**Searching among crystals that contain tellurium for a crystal with a chosen transverse speed of sound**

This search looks among 12 crystals that contain tellurium for a transverse speed of sound of 1.89 km/s within 0.04 km/s. Each candidate is calculated in turn with r2SCAN in VASP 6.6.1.

Each candidate's volume per atom, taken from earlier calculations, appears in the following table.

| candidate | structure | volume per atom (Å³) |
|---|---|---|
| Pb3TeSeS | P3m1 | 30.175 |
| GaBiTeO6 | P312 | 12.865 |
| MgCd2Te3 | P6_3mc | 34.770 |
| Cd4TeSe3 | Pmm2 | 30.397 |
| Ag2Te | P2_1/c | 23.047 |
| In3AuSb2Te2 | P-4m2 | 34.326 |
| MgHg2Te2Se | P3m1 | 32.772 |
| Mg2TeS | Cm | 27.580 |
| MgBeCd2Te4 | P3m1 | 31.724 |
| HgTe | zinc blende | 35.565 |
| InCuTe2 | I-42d | 30.316 |
| Mg3Hg2Te5 | I-4m2 | 34.450 |

For crystals that contain tellurium, earlier results indicate that transverse speed of sound mostly falls where volume per atom is larger. The search uses this to pick candidates.

The search begins with Cd4TeSe3, which gives 1.64 km/s.

Since the result is too low, Mg2TeS is chosen next for its smaller volume per atom of 27.580 Å³, and it gives 2.27 km/s.

From the last two results, a straight line points to a volume per atom of about 29.279 Å³. Closest to that is Pb3TeSeS, with 30.175 Å³, which gives 1.90 km/s.

This crystal is the one that was looked for, and the search ends here.